At what biaxial strain in the (001) plane does the band gap of GaIn3P4 (Amm2) reach 0.533 eV, to within 0.004 eV? We answer this with calculations using PBEsol in VASP. Runs are available at -1.5, -0.75, 0, +0.75 and +1.5 % only, so the answer must be sought among these settings.

A first calculation at 0 % yields 0.543 eV. We are above the target, but with only one point we cannot say which way to move. A run at −1.5 % gives 0.553 eV. Drawing a straight line through the two most recent results, we expect the target near +1.50 %. We therefore run at +1.5 %, the closest setting to hand, and obtain 0.455 eV. The target lies between the results at 0 % and +1.5 %, so the next run is at +0.75 %, between the two. It gives 0.532 eV. We are within the tolerance, so the search is complete.